Finding a wanted Young's modulus within crystals that contain lithium

Which of 11 crystals that contain lithium has a Young's modulus of 52.63 GPa, within 4.00 GPa? To answer this, SevenNet-l3i5 calculations in SevenNet 0.13.0 were run for one candidate at a time. Earlier calculations had already given the mean nearest-neighbour distance for every candidate. These values are shown in the table.

| candidate | structure | mean nearest-neighbour distance (Å) |
|---|---|---|
| Li2Al3AuO6 | C2/m | 1.898 |
| Li4VMnCo2P4 | I-42m | 2.384 |
| NaLiSe2 | P6_3/mmc | 2.718 |
| LiHf4CuS8 | F-43m | 2.394 |
| Li3AgH4F8 | R-3m | 1.407 |
| LiInSeS | I2_12_12_1 | 2.510 |
| LiAlNi4Se8 | F-43m | 2.431 |
| Li4Mg2SnPb | R-3m | 2.894 |
| Li2Zn2AgAu | P-6m2 | 2.609 |
| LiVGaS4 | Imma | 2.394 |
| Li2NbVO6 | P4/m | 1.999 |

For crystals that contain lithium, earlier results indicated that the Young's modulus was mostly lower when the mean nearest-neighbour distance was larger. Candidates were picked on that basis.

1. Candidate 1, LiInSeS, gave a Young's modulus of 39.89 GPa.
2. Below target, so the search moved to a smaller mean nearest-neighbour distance: LiAlNi4Se8 (2.431 Å) gave 54.91 GPa.

This was the crystal sought, and the search for 52.63 GPa ended after two runs.